Sifting through crystals of two elements in pursuit of a given Young's modulus

We look for a crystal with a Young's modulus of 25.4 GPa, within 6.0 GPa, among 11 crystals of two elements, calculating one candidate after another with r2SCAN+D3(BJ) in the unnamed plane-wave code.

The formation energy of every candidate is known from earlier calculations and is listed here.

\begin{tabular}{lr}
\hline
candidate & formation energy (eV/atom) \\
\hline
TiO2 (rutile) & -3.3382 \\
Te5Se (C2) & -0.0024 \\
WSe2 (P6\_3/mmc) & -0.6178 \\
ZrSe2 (P2\_1/c) & -1.4909 \\
TiO2 (I4\_1/amd) & -3.3425 \\
CS2 (rutile) & 0.2062 \\
ZrSe2 (CdI2 type) & -1.5780 \\
Y2O3 (P-3m1) & -3.8847 \\
GaSe (R3m) & -0.6826 \\
TeSe (C2) & -0.0218 \\
TeSe5 (C2) & -0.0017 \\
\hline
\end{tabular}

For crystals of two elements, past results indicate that the formation energy and the Young's modulus tend to move in opposite directions. A higher formation energy therefore points to a lower Young's modulus, which informs the next choice.

1. The first candidate is TiO2 (I4_1/amd), with a Young's modulus of 169.4 GPa.
2. That is too high, so the next candidate should have a higher formation energy: GaSe, with -0.6826 eV/atom. It gives 48.8 GPa.
3. A straight line through the last two results puts the target at a formation energy of about -0.1665 eV/atom. The nearest of the remaining candidates is TeSe, at -0.0218 eV/atom, and it gives 32.3 GPa.
4. Since the value is above the target, a crystal with a higher formation energy comes next. TeSe5, whose formation energy is -0.0017 eV/atom, yields 26.8 GPa.

This crystal is the one the search set out to find.